Matching a target density within a set of crystals that contain gold

Here we search for a density of 11.28 g/cm³, within 0.30 g/cm³, among 8 crystals that contain gold. Candidates are calculated one at a time with PBE in VASP.

For every candidate, the mean atomic mass is known in advance. Here are the values:

| candidate | mean atomic mass (u) |
|---|---|
| AgAu4Pd (P-6m2) | 167.03 |
| Au5PdSn2 (Pmm2) | 166.09 |
| ScGaAu (P6_3mc) | 103.88 |
| Ca2AgAuP2 (P-6m2) | 74.49 |
| NbAg2AuO4 (P-6m2) | 71.20 |
| AuSbO2 (P4mm) | 87.68 |
| AuB3Sb3 (Pm) | 84.95 |
| AgAu2Bi (F-43m) | 177.70 |

Earlier results for crystals that contain gold show that those with a higher mean atomic mass mostly have a higher density. We use this to guide the choice.

Starting with AgAu4Pd, we get a density of 15.61 g/cm³. We need a lower result, which points to a lower mean atomic mass. ScGaAu, with 103.88 u, gives 9.23 g/cm³. The result is below the target. We therefore pick a crystal with a higher mean atomic mass, Au5PdSn2 (166.09 u), and get 14.52 g/cm³. The search ends here without a hit. The rule that guided it, combined with what we computed, points to a mean atomic mass somewhere from 103.88 u to 166.09 u. There is no untried candidate in that interval, so we stop. For the record, the closest result was the one for ScGaAu, at 9.23 g/cm³.